### Which of the crystals of space group P6_3/mmc that contain molybdenum has the wanted volume per atom

Among 11 crystals of space group P6_3/mmc that contain molybdenum, I look for one with a volume per atom of 15.2 Å³, within 0.1 Å³, calculating one candidate at a time with PBE in SIESTA 5.4.2.

The table below lists the mean atomic mass of each candidate, which is already known.

```
candidate  mean atomic mass (u)
MgMoN2                    37.07
HfMo2N3                   68.74
CrMoN2                    43.99
WMo2N3                    69.63
WMoN2                     76.95
RuMoN2                    56.26
MoN                       54.98
VMo2N3                    47.48
TaMoN2                    76.23
Re3Mo                    163.65
ZrMoN2                    53.80
```

For crystals of space group P6_3/mmc that contain molybdenum, earlier results show the mean atomic mass and the volume per atom mostly rising together. I use this to pick the next candidate.

For HfMo2N3, the first candidate, the volume per atom comes out at 10.7 Å³. Since the result lies below the target, I pick Re3Mo, whose mean atomic mass is higher at 163.65 u. It gives 15.2 Å³. It falls within the tolerance, so this crystal is the one, found after two runs.